The question was at which pressure the effective electron mass of CaMg2Bi2 (P-3m1) reached 0.315 mₑ, within 0.002 mₑ. It was answered with GLLB-SC calculations in GPAW 26.7.0. Structural relaxation had been done beforehand with PBEsol. Runs were available for 0, 1, 2 and 4 GPa, and only for these.

At 0 GPa, the starting point, the result was 0.071 mₑ. The value from the first run was too low. That run had used an extreme setting, so all remaining settings lay on one side of it, and 1 GPa came next, giving 0.309 mₑ. The step had been in the right direction but too short. The next run, at 4 GPa, went further and gave 0.314 mₑ. The result lay within the tolerance of the target, so no further runs were made.

The following table records every run in the order it was made.

| pressure (GPa) | electron mass (mₑ) |
|---|---|
| 0 | 0.071 |
| 1 | 0.309 |
| 4 | 0.314 |